In this exercise we search among 10 films with (100) faces for one whose electron affinity is 3.52 eV within 0.10 eV. Each candidate is calculated in turn with HSEsol in the unnamed plane-wave code. The crystal structures used here had been relaxed beforehand with another method, PBE.

We start from what earlier calculations have already established, namely the band gap of each candidate, given in the table that follows.

| candidate | crystal structure | film | band gap (eV) |
|---|---|---|---|
| KAlClF3(100) | – | 7 Å, Cl at the surface | 6.53 |
| TaVO5(100) | Pmn2_1 | 3.8 Å | 3.71 |
| Al9SbAs2N6(100) | – | 10 Å, Sb at the surface | 1.99 |
| TiSiO4(100) | Cmmm | 15.7 Å | 2.41 |
| KLaHf2O6(100) | Imm2 | 5.9 Å | 4.77 |
| KAlF4(100) | – | 7 Å, F at the surface | 8.51 |
| KAlHF3(100) | – | 7 Å, H at the surface | 6.96 |
| KAlBrF3(100) | – | 7 Å, Br at the surface | 5.69 |
| Si2SO3(100) | – | 8 Å, S at the surface | 1.60 |
| SnPb4S5(100) | I4/mmm | 8.5 Å | 1.70 |

For films with (100) faces, earlier results indicate that band gap and electron affinity mostly run against each other. A larger band gap tends to mean a smaller value of electron affinity, and we let this steer the search.

The first candidate is KAlHF3(100), and its electron affinity comes out as 1.17 eV.

This is too low, so we turn to a crystal with a smaller band gap: TiSiO4(100), whose band gap is 2.41 eV. It gives 6.34 eV.

Joining the last two results by a straight line, we expect the target near a band gap of 4.89 eV. The closest remaining candidate is KLaHf2O6(100), at 4.77 eV, which yields 1.54 eV.

If the last two results are joined by a straight line, the target falls at a band gap of about 3.80 eV. The remaining candidate closest to this is TaVO5(100), with 3.71 eV, and we find 4.39 eV.

Having completed four runs, we can state the outcome of the exercise. The rule of the search, read against the results obtained, requires a band gap between 3.71 eV and 4.77 eV if the crystal is to reach 3.52 eV. Since none of the remaining candidates has a band gap in that range, the search stops here without a match, the nearest result being 4.39 eV for TaVO5(100).